We search among 10 crystals of three elements for one with a volume per atom of 11.129 Å³ within 0.700 Å³, computing one candidate after the other with r2SCAN in the unnamed code.

Each candidate comes with a known mean atomic mass, listed below.

| candidate | structure | mean atomic mass (u) |
|---|---|---|
| Y2CF2 | P-3m1 | 45.56 |
| Cd2SeO | P-4m2 | 79.95 |
| CsLiBr2 | P4/nmm | 74.91 |
| CdSb2C | P3m1 | 91.99 |
| TiSeS | P3m1 | 52.97 |
| Si3Ge3N8 | P-6 | 29.59 |
| In2BiP | P-4m2 | 117.40 |
| KAgCl2 | R-3m | 54.47 |
| In3BAs4 | Cm | 81.87 |
| Ga3AsP2 | Imm2 | 57.67 |

Earlier results on crystals of three elements guide the search. In that group, crystals whose mean atomic mass is higher mostly have a larger volume per atom. KAgCl2 comes first. Its volume per atom is 25.438 Å³. The result exceeds the target. Next comes Si3Ge3N8, whose mean atomic mass is lower at 29.59 u, and it yields 11.313 Å³. This meets the target 11.129 Å³, so this crystal is the one we look for. The search ends after two runs.